## Which of the crystals of space group F-43m has the wanted volume per atom

Here 12 crystals of space group F-43m are searched for a volume per atom of 14.073 Å³, within 0.500 Å³. PBE runs in VASP take them one after another.

Each candidate comes with a known mean atomic mass, as follows:

| candidate | mean atomic mass (u) |
|---|---|
| Pr3Er5Ni2Sn2 | 134.5 |
| MnZnBe4 | 26.1 |
| Sc2AgSn | 79.1 |
| Er4CdNi | 140.0 |
| Ho4MgCo | 123.8 |
| AlCu2Ru | 63.8 |
| HgSO4 | 49.4 |
| BaNaHfBiO6 | 64.4 |
| FeMo4Se8 | 82.4 |
| InBSeF4 | 40.1 |
| MnGaNiPt | 94.6 |
| MnZnCo4S8 | 43.8 |

For crystals of space group F-43m, a higher mean atomic mass has mostly come with a larger volume per atom in earlier results, and the choice uses this.

1. A first run on HgSO4 returns a volume per atom of 25.636 Å³.
2. Above target, so InBSeF4 is chosen for its lower mean atomic mass of 40.1 u. It yields 14.478 Å³.

The search ends here, after two runs. This crystal is the one sought.